**A crystal with a chosen density of states near the Fermi level among crystals of space group Amm2**

Among 12 crystals of space group Amm2, which one has a density of states near the Fermi level of 0.360 states/eV per atom to within 0.020 states/eV per atom? I find out by calculating candidates one by one with LDA, in CP2K. The mean nearest-neighbour distance of each candidate is known from earlier calculations and is listed below.

```json
[
  {"candidate": "CdSn3O4", "mean nearest-neighbour distance (Å)": 2.15},
  {"candidate": "Ti3Al4Mo3", "mean nearest-neighbour distance (Å)": 2.50},
  {"candidate": "Al2In2As3N", "mean nearest-neighbour distance (Å)": 2.24},
  {"candidate": "Zr2GaBi", "mean nearest-neighbour distance (Å)": 2.72},
  {"candidate": "Si7C", "mean nearest-neighbour distance (Å)": 2.12},
  {"candidate": "Zn3GaNi3Sb", "mean nearest-neighbour distance (Å)": 2.48},
  {"candidate": "Ca2InSb", "mean nearest-neighbour distance (Å)": 3.05},
  {"candidate": "Ca2GaSb", "mean nearest-neighbour distance (Å)": 2.92},
  {"candidate": "YNiC2", "mean nearest-neighbour distance (Å)": 1.80},
  {"candidate": "GeSn", "mean nearest-neighbour distance (Å)": 2.70},
  {"candidate": "Ca2AlSb", "mean nearest-neighbour distance (Å)": 2.95},
  {"candidate": "Cd2SeS", "mean nearest-neighbour distance (Å)": 2.65}
]
```

Among crystals of space group Amm2, a larger mean nearest-neighbour distance has mostly gone with a higher density of states near the Fermi level in earlier results. I let this guide which candidate to try.

The first candidate is Cd2SeS, and its density of states near the Fermi level comes out as 0.086 states/eV per atom. The value falls short of the target. Next comes Ca2AlSb, with a larger mean nearest-neighbour distance of 2.95 Å, and it gives 0.698 states/eV per atom. A linear estimate from the last two results places the target near a mean nearest-neighbour distance of 2.78 Å. The closest remaining candidate is Zr2GaBi (2.72 Å). It gives 0.360 states/eV per atom. This is the crystal I was looking for.